We want the thickness of a film with (110) faces that brings the density of states near the Fermi level of PbBi (P4/mmm) to 0.442 states/eV per atom. A deviation of up to 0.007 states/eV per atom is accepted. The runs use PBE, in GPAW. Before these calculations, each crystal structure had been relaxed with PBEsol. The available settings are 4.9, 7.3, 9.8 and 12.2 Å. No others can be run.

We start at 9.8 Å. The result is 0.589 states/eV per atom. The value is above the target. To find out which way to move, we add a run at 7.3 Å. This gives 0.560 states/eV per atom. The value moved towards the target but did not reach it. So we carry on to 4.9 Å. It gives 0.447 states/eV per atom. This is within the tolerance, so the search ends.